# Search over biaxial strain in the (0001) plane for a target density of Ag (hcp)

This search looks for the biaxial strain in the (0001) plane that gives Ag (hcp) a density of 10.67 g/cm³ ± 0.04 g/cm³. The runs are made with PBE+D3(BJ) in CP2K 2026.2. Runs are possible only at -1.5, 0, +1.5 and +3 %.

A first calculation at 0 % yields 10.58 g/cm³. So far the value is too low. It is known that stretching a crystal usually lowers its density. This points to -1.5 % as the next setting. The result is 10.78 g/cm³. Neither -1.5 % nor 0 % gives a result within the tolerance. They are neighbours, and 10.67 g/cm³ lies between their results. The nearest is 0 %, with 10.58 g/cm³. A straight line between the two reaches the target at about -0.7 %.